### Which of the films that contain indium has the wanted band gap: work so far

Among 9 films that contain indium, we want one with a band gap of 0.98 eV, accepting a deviation of up to 0.05 eV. The candidates are run one by one with PBEsol in the unnamed code.

Below are the values of mean nearest-neighbour distance for all candidates, as obtained in earlier calculations.

| candidate | crystal structure | film | mean nearest-neighbour distance (Å) |
|---|---|---|---|
| Al3InN4(11-20) | P3m1 | 6.4 Å | 1.860 |
| InIrSn(110) | – | 9 Å, Sn at the surface | 2.693 |
| GaInP2(11-20) | R-3m | 5.6 Å | 2.535 |
| In5As4P(100) | I-4 | 14.3 Å | 2.603 |
| Al2GaInP4(11-20) | R3m | 9.8 Å | 2.366 |
| In3BiS6(010) | P2_1/m | 7.7 Å | 2.479 |
| AlInSbAs(11-20) | P3m1 | 13.0 Å | 2.542 |
| Y4InAgHg2(11-20) | R-3m | 12.9 Å | 3.083 |
| In2BAs3(100) | Imm2 | 3.9 Å | 2.206 |

Earlier results for films that contain indium show that those with a larger mean nearest-neighbour distance mostly have a smaller band gap. We use this to guide the choice of candidates. The first candidate is AlInSbAs(11-20), and its band gap comes out as 0.78 eV. The result is below the target, which points to a crystal with a smaller mean nearest-neighbour distance. Next is Al2GaInP4(11-20) (2.366 Å), giving 0.96 eV. That matches the target of 0.98 eV within the tolerance, and the search ends after two runs.